For CsSnI3 (cubic perovskite), I look for the strain along [001] under uniaxial stress that brings the uniaxial stress to -0.96 GPa, with a tolerance of 0.08 GPa. Each run is an r2SCAN calculation in GPAW. For this question, I am limited to -2, -1, +1 and +2 %.

I begin at +1 %, which gives 0.38 GPa.

My result is too high at this point. Since more stretching needs more tensile stress, the next setting should be -2 %. It gives -0.92 GPa.

This is within the tolerance, so the search ends here.